Which of 10 crystals that contain oxygen has an electronic permittivity of 4.8, within 0.1? The electronic permittivity is calculated for one candidate at a time with PBE in VASP 6.6.1. The table lists the minimum direct gap of every candidate, taken from earlier calculations.

\begin{tabular}{lrr}
\hline
candidate & structure & minimum direct gap (eV) \\
\hline
TiGeO4 & Pnc2 & 2.6 \\
HfTiSn2O6 & Pmm2 & 1.6 \\
ZrSiO4 & F-43m & 4.9 \\
LuTaO4 & I-4m2 & 3.0 \\
NaZr2BiO6 & P4mm & 2.8 \\
RbTaO3 & P4mm & 2.8 \\
SiAs2O7 & P6\_3/m & 2.9 \\
BaCaZr2O6 & Cmmm & 3.3 \\
ZrSO & half-Heusler & 1.6 \\
Li2WGeO6 & R-3 & 3.1 \\
\hline
\end{tabular}

For crystals that contain oxygen, previous results link a larger minimum direct gap to a lower electronic permittivity in most cases, which informs the next choice. The search starts with LuTaO4, which gives 4.4. The value is below the target, so NaZr2BiO6 comes next. Its minimum direct gap, 2.8 eV, is smaller, and its result is 4.9. It matches the target of 4.8. Search complete after two runs.